The aim of this search is to find the biaxial strain in the (110) plane at which the maximum zone-centre phonon frequency without LO shift of TaC (rock salt) reaches 556 cm⁻¹, within 2 cm⁻¹. Each run is an r2SCAN calculation in the unnamed code. Calculations are possible at -1.5, -1, -0.5 and 0 %. Settings in between these values are not covered.

The starting point is 0 %, and the result there is 541 cm⁻¹.

Because the first run was made at an extreme setting and came out too low, every remaining choice lies on one side of it. The workflow therefore moves to −1 %, and this run returns 574 cm⁻¹.

A linear estimate from the last two results places the target near −0.45 %. The next run is therefore at −0.5 %, the closest setting available, and it gives 557 cm⁻¹.

With this result inside the tolerance, the workflow stops, having used three runs in total.